The task is to pick, from 12 crystals of space group Pm-3n, a crystal with a mean nearest-neighbour distance of 2.312 Å within 0.010 Å. We calculate the mean nearest-neighbour distance with r2SCAN in GPAW 26.7.0, one candidate at a time.

We already know the mean atomic mass of every candidate, as the table below shows.

| candidate | mean atomic mass (u) |
|---|---|
| V3Sb | 68.6 |
| Ti3Pt | 84.7 |
| Nb3Co | 84.4 |
| Nb3In | 98.4 |
| Nb3Pb | 121.5 |
| Nb3Si | 76.7 |
| Cr3Pt | 87.8 |
| Cr3Si | 46.0 |
| V3Co | 52.9 |
| GaMo3 | 89.4 |
| Nb3Ga | 87.1 |
| GaW3 | 155.3 |

For crystals of space group Pm-3n, a higher mean atomic mass mostly goes with a larger mean nearest-neighbour distance, as earlier results show. We use this to choose among the candidates. A first calculation for Nb3Ga yields a mean nearest-neighbour distance of 2.658 Å. The result is too high. Following the rule of thumb, we pick Cr3Si, which has a lower mean atomic mass of 46.0 u, and obtain 2.310 Å. It matches the target of 2.312 Å, and the search stops with this crystal.